Finding the biaxial strain in the (001) plane at which YAgTeS (Pmm2) reaches a target mean nearest-neighbour distance

We search for the biaxial strain in the (001) plane at which the mean nearest-neighbour distance of YAgTeS (Pmm2) equals 2.6696 Å within 0.0010 Å, using r2SCAN in GPAW. Runs can only be done at -2, -1, 0, +1 and +2 %. Nothing in between is available.

The search begins at -1 %, with a result of 2.6651 Å. So far the result is too low. It is known that stretching a crystal usually moves its atoms apart. This points to 0 % as the next setting, and it gives 2.6720 Å. Neither -1 % nor 0 %, adjacent among the available settings, gives a result within the tolerance, although their results enclose 2.6696 Å. The closer of the two is 0 % with 2.6720 Å. A linear estimate places the crossing at about -0.3 %.